The following runs, performed with r2SCAN+D3(BJ) in GPAW, seek the pressure that brings the mean nearest-neighbour distance of KI (rock salt) to 3.28 Å, with a tolerance of 0.01 Å. Calculations are available only at the following settings: 0, 1.5, 3 and 4.5 GPa.

The search begins at 0 GPa, where the result is 3.51 Å.
So far the result is too high. It is known that pressure usually brings the atoms closer together. The search therefore moves to 3 GPa, which yields 3.33 Å.
A linear estimate based on the last two results places the target near 3.8 GPa. The closest setting that can be used is 4.5 GPa, and it yields 3.28 Å.
This value meets the target of 3.28 Å within the tolerance, which concludes the search.

A complete list of the runs, arranged in the order in which they were made, is given in the table below.

```json
[
  {"pressure (GPa)": 0, "mean nearest-neighbour distance (Å)": 3.51},
  {"pressure (GPa)": 3, "mean nearest-neighbour distance (Å)": 3.33},
  {"pressure (GPa)": 4.5, "mean nearest-neighbour distance (Å)": 3.28}
]
```